Search over pressure for a target c-axis Drude plasma energy of Ti (hcp)

This section records a search for the pressure at which the c-axis Drude plasma energy of Ti (hcp) equals 4.10 eV to within 0.01 eV. All runs used PBEsol in the unnamed code. Only the settings 0, 1.5, 3 and 4.5 GPa are open to calculation here.

I started at 0 GPa, which gives 4.01 eV.

My first run used a setting at one end of the range, and its value came out too low. That leaves only the settings on one side, so I ran 3 GPa next. It gives 4.11 eV. The result meets the target of 4.10 eV within the tolerance, so the search ends after two runs.